**Tuning the uniaxial stress of Zr3Hf3N4 (Cm) by strain along [001] under uniaxial stress**

For Zr3Hf3N4 (Cm), we look for the strain along [001] under uniaxial stress that gives a uniaxial stress of -5.4 GPa, accepting a deviation of 0.6 GPa. The runs are done with UPET at the PET-OMat-S level. In this protocol, the allowed settings are fixed to -2, -1, +1 and +2 %. Intermediate settings cannot be run.

The first run, at +2 %, gives 5.5 GPa. Known from physics: more stretching needs more tensile stress. With the current value too high, the search moves to -1 % and obtains -2.9 GPa.

A straight line through the two latest points gives about -1.9 %. We run the nearest available setting, -2 %, and get -5.8 GPa. This lies within the tolerance around the target of -5.4 GPa, so the search ends after three runs.